Task: among 15 crystals that contain antimony, find one with a density of 6.407 g/cm³, within 0.200 g/cm³. Method: PBE. Program: VASP 6.6.1. One candidate per run.

The mean atomic mass is already known for each candidate:

```
candidate           mean atomic mass (u)
TiGaSb (P-6m2)                     79.78
SbSe5 (Cmmm)                       86.10
In3BiSb2 (Imm2)                   132.83
SiSb2 (fluorite)                   90.54
BeSb (WC type)                     65.39
TaSb (zinc blende)                151.35
MoSb (rock salt)                  108.86
BiSb2Se (P6/mmm)                  132.87
InSbO2 (Pma2)                      67.14
Ge2Sb2Te (P4/mbm)                 103.28
Al2Ga3Sb3 (P3m1)                   78.55
Ge2Sb2S (Cmmm)                     84.17
EuMg2Sb2 (P-3m1)                   88.82
Si2Sb2Se (I4/mmm)                  75.73
Zn2Sb3O2 (P4/mmm)                  75.43
```

Guide for the search: in earlier results for crystals that contain antimony, the density is mostly higher where the mean atomic mass is higher.

Run 1 is for BiSb2Se. It gives 7.624 g/cm³. The result is too high. Next is a crystal with a lower mean atomic mass: MoSb, with 108.86 u. It gives 8.599 g/cm³. MoSb moved the value away from the target, against the rule of thumb. The mean atomic mass alone does not decide the result. The search continues. With the result too high, we turn to TiGaSb, which has a lower mean atomic mass (79.78 u). Result: 6.369 g/cm³. The result is within the tolerance. This crystal is the answer. The search took three runs.